Selecting from crystals of four elements by minimum direct gap

We search 16 crystals of four elements for a minimum direct gap of 3.1 eV. The tolerance is 0.1 eV. Candidates are calculated one after the other with rVV10 in the unnamed code. The table lists the volume per atom of each candidate, taken from earlier calculations.

| candidate | structure | volume per atom (Å³) |
|---|---|---|
| ZrHfSe2S2 | P3m1 | 24.40 |
| GeSnSb4Te8 | R-3m | 33.30 |
| PtIClO8 | R3 | 14.81 |
| Cd2AsPSe6 | R3 | 26.05 |
| Sr2HfTiO6 | Amm2 | 13.52 |
| ScTaPb2O6 | Pmm2 | 14.11 |
| GaB3P2N2 | Pmm2 | 14.05 |
| Ge2Sn2Se3S | Pm | 26.23 |
| WMo3Te7Se | P3m1 | 25.89 |
| ScGe2SbS5 | P3m1 | 22.20 |
| WMoTe2S2 | Cm | 22.97 |
| Si4Sn4Te9S3 | P1 | 31.95 |
| As2TeH4C | P2_1/c | 18.93 |
| ZrHf2Se5S | P3m1 | 25.35 |
| H4SeCN2 | P2_1/c | 12.71 |
| GeSnBi4Te8 | P-1 | 34.78 |

In earlier results for crystals of four elements, a smaller minimum direct gap mostly comes with a larger volume per atom. Candidates are chosen with this in mind. The search begins with Cd2AsPSe6, which gives 0.8 eV. Below the target, the search moves to a smaller volume per atom and takes H4SeCN2 (12.71 Å³). This gives 3.3 eV. The last two results suggest, by a linear estimate, a volume per atom of about 13.78 Å³. Sr2HfTiO6 is closest among those left, at 13.52 Å³. It yields 3.0 eV. This crystal is the one sought, and the search stops.